Among 13 sheets that contain tellurium, we look for one whose interlayer binding energy comes to 0.4097 J/m², allowing 0.0100 J/m². The interlayer binding energy is obtained with MACE-MPA-0+D3(BJ) in MACE 0.3.16, candidate by candidate.

Each candidate has a layer spacing known from earlier calculations. These values appear in the following table.

| candidate | form | layer spacing (Å) |
|---|---|---|
| GaInTeSe | turned 180°, Te over In | 8.4089 |
| ScSbTeSe2 | parallel, Te over Se | 10.4951 |
| BiSbTeSe2 | parallel, Se over Se | 10.6451 |
| Sb2Te3 | turned 180°, Te over Te | 11.1470 |
| Bi2Te2Se | parallel, Te over Bi | 10.2966 |
| WTeS | turned 180°, S over a hollow | 6.4291 |
| Ga2TeSe | turned 180°, Te over Ga | 8.1397 |
| BiSbTe2Se | parallel, Te over Bi | 10.1807 |
| WTeSe | turned 180°, Se over a hollow | 6.5708 |
| BiSbTe3 | turned 180°, Te over Te | 11.2772 |
| MoTeS | turned 180°, S over a hollow | 6.4912 |
| InSbTe2Se | turned 180°, Te over Se | 9.9190 |
| GaTe | turned 180°, Te over a hollow | 7.9161 |

Within sheets that contain tellurium, earlier results show the interlayer binding energy mostly falling as the layer spacing rises, so that a larger layer spacing points to a lower interlayer binding energy. This guides the selection. Calculated first, BiSbTe3 has an interlayer binding energy of 0.2680 J/m². This is too low, so a crystal with a smaller layer spacing comes next: InSbTe2Se, with 9.9190 Å. It gives 0.4301 J/m². Fitting a straight line to the last two results gives about 10.0899 Å as the layer spacing for the target. With 10.1807 Å, BiSbTe2Se is the nearest candidate left, and it comes out at 0.4071 J/m². That matches the target of 0.4097 J/m² within the tolerance, so this is the crystal that was looked for.